To find which of 15 crystals that contain scandium has a formation energy of −0.62 eV/atom, within 0.10 eV/atom, we run MACE-MPA-0 calculations in MACE 0.3.16 on one candidate at a time. Here is the volume per atom of each candidate, as found in earlier calculations.

| candidate | structure | volume per atom (Å³) |
|---|---|---|
| CaMg4Sc | P-6m2 | 25.86 |
| Sc2TiBiO6 | R32 | 12.77 |
| ScIrSi3 | I4mm | 16.24 |
| Ba2ScCu3O7 | Pmmm | 13.36 |
| ScMn6Ge6 | P6/mmm | 14.19 |
| Y2ScAlN4 | R-3m | 12.31 |
| ScSbO4 | Cmmm | 12.29 |
| YScSi2O7 | C2/m | 12.56 |
| ScCrB4 | Pmmm | 8.65 |
| LaSc2BO6 | R32 | 12.30 |
| NaScZr2O6 | Fm-3m | 14.23 |
| ScHf5FeSb2 | Amm2 | 20.72 |
| ScGaIn2N4 | P3m1 | 14.58 |
| Sc2NbSbO8 | Cm | 14.14 |
| ScTaGa2Ag2 | Pmc2_1 | 17.77 |

In earlier results for crystals that contain scandium, the formation energy mostly rises with the volume per atom, so a larger volume per atom points to a higher formation energy. This guides our choice. We start with Ba2ScCu3O7. Its formation energy comes out as −1.89 eV/atom. Since the value is too low, the next candidate has a larger volume per atom: ScTaGa2Ag2 with 17.77 Å³, giving −0.17 eV/atom. The last two results give a linear estimate of about 16.62 Å³ for the volume per atom. Of the remaining crystals, ScIrSi3, at 16.24 Å³, is nearest, and it gives −0.64 eV/atom. So this is the crystal we wanted, found after three runs.